Finding a crystal with a set maximum atomic spin moment among crystals with the Heusler structure that contain nickel

The question was which of 9 crystals with the Heusler structure that contain nickel has a maximum atomic spin moment of 3.503 μB, within 0.100 μB. We calculated the maximum atomic spin moment for one candidate at a time with PBE in FLEUR.

Each candidate's density of states near the Fermi level had been calculated earlier. These values are given below.

| candidate | DOS within 0.2 eV of the Fermi level (states/eV per atom) |
|---|---|
| MnNi2Sn | 0.65 |
| MnNi2Ge | 0.67 |
| MnTlNi2 | 0.71 |
| GaNi2Ru | 1.44 |
| MnNi2Si | 0.69 |
| MnInNi2 | 0.70 |
| VNi2Pb | 1.46 |
| MnGaNi2 | 0.69 |
| VNi2Sn | 1.25 |

We used a trend from earlier results for crystals with the Heusler structure that contain nickel: those with a higher density of states near the Fermi level mostly have a smaller maximum atomic spin moment.

The first candidate was GaNi2Ru, and its maximum atomic spin moment came out as 0.694 μB. The result fell short of the target, so we went to MnNi2Ge, whose density of states near the Fermi level of 0.67 states/eV per atom is lower. It gave 3.365 μB. This was too low, so a crystal with a lower density of states near the Fermi level came next: MnNi2Sn, whose density of states near the Fermi level is 0.65 states/eV per atom. It gave 3.543 μB. This crystal met 3.503 μB, which ended the search after three runs.